The task here is to find the pressure that brings the mean nearest-neighbour distance of NbW (CsCl type) to 2.7486 Å, with a tolerance of 0.0030 Å. The answer comes from calculations with PBE using Quantum ESPRESSO 7.5. Calculations are available only at the following settings: 0, 4, 8 and 16 GPa.

Our starting point is 0 GPa, which gives 2.8051 Å. The value so far is too high. Since pressure usually brings the atoms closer together, the next setting should lie on the side this indicates, so we try 8 GPa. It gives 2.7750 Å.

A linear estimate from the last two runs puts the target at about 15.0 GPa. The nearest setting we can use is 16 GPa, and it gives 2.7487 Å. The result lies within the tolerance, so no further runs are needed.